The goal here is to find, among 10 crystals of two elements, one with a minimum optical phonon frequency of 55 cm⁻¹, within 5 cm⁻¹. Candidates were calculated one after another with AM05 in VASP. The table lists the volume per atom of the candidates, as obtained in earlier calculations.

```
candidate	structure	volume per atom (Å³)
Al3Pd2	P-3m1	15.7
Al3Ru2	P-3m1	15.2
CdSe	wurtzite	28.6
CdS	wurtzite	25.1
InP	wurtzite	25.5
BeO	P4_2/mnm	7.2
CuAu	P4/mmm	14.2
LaAg2	P6/mmm	23.5
CdTe	wurtzite	34.7
ZnS	wurtzite	19.4
```

Earlier data on crystals of two elements point the way here. Those with a larger volume per atom mostly show a lower minimum optical phonon frequency. Starting with CdSe, the calculated minimum optical phonon frequency is 34 cm⁻¹. Below the target, so the search turns to a smaller volume per atom. For InP, with a volume per atom of 25.5 Å³, the result is 54 cm⁻¹. This crystal is the one we were looking for, so the search stops here.